It is to be determined at which share of Te replaced by Se the lattice parameter a of MoTe2 (single layer) is 3.5234 Å, with a tolerance of 0.0100 Å. Stillinger-Weber calculations in LAMMPS are used for this. Runs are possible at 0, 16.7, 50, 83.3 and 100 % and at no other settings.

A first run was made at 50 %, giving 3.4393 Å. A second run at 0 % was needed, because the value was too low and one run alone gives no direction. It yielded 3.5757 Å. A straight line through the last two runs reaches the target at about 19 %. The nearest available setting, 16.7 %, was run next and gave 3.5299 Å. This agrees with the target of 3.5234 Å within the tolerance. The search is therefore completed, after three runs.